### Finding the thickness of a film with (001) faces that gives CsClO4 (F-43m) a chosen electron affinity

The target is an electron affinity of 1.691 eV for CsClO4 (F-43m), with a tolerance of 0.003 eV. Runs with PBE in Quantum ESPRESSO are made at different values of the thickness of a film with (001) faces until it is met. The accessible settings are limited to 4, 8.1, 12.1 and 16.2 Å.

Starting at 16.2 Å, the calculation returns 1.740 eV. The opening run, at an outermost setting, returned a value above the target. All remaining candidates lie on one side of it. The search continues with 12.1 Å, which gives 1.701 eV. The direction was correct, but the step was too short. The search continues at 4 Å, which yields 1.516 eV. Since the target falls between the values at 4 Å and 12.1 Å, the next setting is 8.1 Å. The result is 1.693 eV. This result is within the tolerance. No further run is needed.